Searching among crystals of four elements for a target band gap

To find the crystal among 11 crystals of four elements whose band gap is 2.282 eV, within 0.200 eV, the candidates were calculated one by one with ABINIT at the AM05 level. From earlier calculations, the volume per atom is available for every candidate, as shown in the following table.

| candidate | volume per atom (Å³) |
|---|---|
| GaBSbP (P3m1) | 19.01 |
| GeSn2Te2Se (P-3m1) | 27.77 |
| InBSbP (P3m1) | 21.50 |
| AlBSbP (P3m1) | 19.33 |
| Ba2ZrTiO6 (Fm-3m) | 13.58 |
| AlGaBN3 (P3m1) | 9.25 |
| AlInBN3 (P3m1) | 10.48 |
| Ba2ZrSnO6 (Fm-3m) | 14.39 |
| Sr2ZrSnO6 (Fm-3m) | 13.73 |
| ScAlBN3 (P3m1) | 10.10 |
| YAlBN3 (P3m1) | 11.12 |

The choice of candidates was guided by earlier results for crystals of four elements, which show that those with a larger volume per atom mostly have a smaller band gap.

The first candidate is InBSbP, whose band gap comes out as 0.240 eV. This is too low, so the next candidate should have a smaller volume per atom: Ba2ZrTiO6, with a volume per atom of 13.58 Å³, which gives 2.369 eV. As this falls within the allowed deviation from 2.282 eV, this crystal is the one that was sought, and the search stopped here.